Runs with revTPSS in VASP are used to find the strain along [001] under uniaxial stress at which AlIn3Cu4O8 (P2/m) reaches a minimum direct gap of 0.65 eV. A deviation of up to 0.01 eV is accepted. These calculations start from structures relaxed with r2SCAN. Calculations are available only at -1, -0.5, 0, +0.5 and +1 %.

The search starts at -0.5 %. The result is 0.62 eV.

The result is too low. A single run cannot show the direction. The next run is at 0 %, and it gives 0.59 eV.

The last two runs define a straight line. It meets the target at about -1.00 %. The next run is at -1 %, the nearest available setting, and gives 0.65 eV.

The tolerance is met. The search took three runs in total.